# Searching crystals of space group P-3m1 that contain oxygen for a given Debye temperature

The question is which of 10 crystals of space group P-3m1 that contain oxygen has a Debye temperature of 403.5 K, within 9.0 K. The Debye temperature is calculated with CHGNet 0.3.0 in the chgnet package, for one candidate at a time. The following table gives the mean atomic mass of every candidate. This property is known in advance.

| candidate | mean atomic mass (u) |
|---|---|
| CsK2ScV2O8 | 34.71 |
| Cs3ScV2O8 | 48.11 |
| Gd2O3 | 72.50 |
| Sr2MnPbO6 | 53.34 |
| CsScMo2O8 | 41.48 |
| W2MoO9 | 50.64 |
| La2O3 | 65.16 |
| Li2SnO2 | 32.92 |
| MnNi2O3 | 36.72 |
| Mg2NbO3 | 31.59 |

The choice is guided by earlier results. For crystals of space group P-3m1 that contain oxygen, those with a higher mean atomic mass mostly show a lower Debye temperature.

The first calculation is for Cs3ScV2O8. Its Debye temperature is 245.0 K. This lies below the target. A crystal with a lower mean atomic mass is tried next: Mg2NbO3, at 31.59 u. The result is 426.2 K. A linear estimate from the last two results places the target near a mean atomic mass of 33.66 u. The closest remaining candidate is Li2SnO2 (32.92 u). It gives 407.2 K. That matches the target. No further crystal needs to be checked.